Target: a maximum zone-centre phonon frequency without LO shift of 160 cm⁻¹, with a tolerance of 20 cm⁻¹. Candidates: 10 crystals of two elements. Each is calculated in turn with PBEsol in VASP.

The table below lists the volume per atom for each candidate, taken from earlier calculations.

```
candidate             volume per atom (Å³)
InPd3 (I4/mmm)                       15.66
Ti2N (CdI2 type)                     12.09
Zr3Tl (Pm-3n)                        21.77
NiAg (R-3m)                          13.53
AlC (P6_3/mmc)                       11.37
NaBr (zinc blende)                   34.68
ZnCd (Fd-3m)                         18.18
Sn2Pb (antifluorite)                 32.75
Ni3Pt (Cu3Au type)                   11.66
PbSe (NiAs type)                     28.78
```

Earlier results for crystals of two elements show that those with a larger volume per atom mostly have a lower maximum zone-centre phonon frequency without LO shift. We use this to guide the choice. For AlC, the first crystal calculated, the maximum zone-centre phonon frequency without LO shift is 657 cm⁻¹. The value is above the target. A larger volume per atom is therefore sought, and NaBr (34.68 Å³) is calculated next, giving 160 cm⁻¹. That matches the target within the tolerance. This crystal is the one we were looking for.